Which biaxial strain in the (0001) plane yields the wanted band gap in Li2TaNbO6 (R3)

At what biaxial strain in the (0001) plane does the band gap of Li2TaNbO6 (R3) reach 3.891 eV, within 0.005 eV? Calculations with PBEsol in GPAW 26.7.0 answer this. Before these calculations, each structure was relaxed with PBE. Only 0, +1, +2 and +3 % are open to calculation.

A first calculation at 0 % gives 3.903 eV. The value from the first run is too high. That run used an extreme setting, so every remaining setting lies on one side. We try +1 % next and get 3.889 eV. Close enough to the target of 3.891 eV. The search ends after two runs. An interpolation between runs puts exactly 3.891 eV at about +0.86 %.